For Al5Ga2As7 (C2), we look for the biaxial strain in the (100) plane giving a mean nearest-neighbour distance of 2.4349 Å, accepting results within 0.0020 Å. The calculations use GFN1-xTB in tblite 0.8.0. The permitted settings are fixed at -3, -1.5, 0, +1.5 and +3 %, and no other values can be requested.

We start at -1.5 %, which gives 2.4138 Å. At this point the result is too low. It is known that stretching a crystal usually moves its atoms apart, so the search moves to 0 %, obtaining 2.4271 Å. A linear estimate from the last two results puts the target at roughly +0.9 %, so the next run is at +1.5 %. It gives 2.4360 Å. With this value inside the tolerance, the workflow finishes.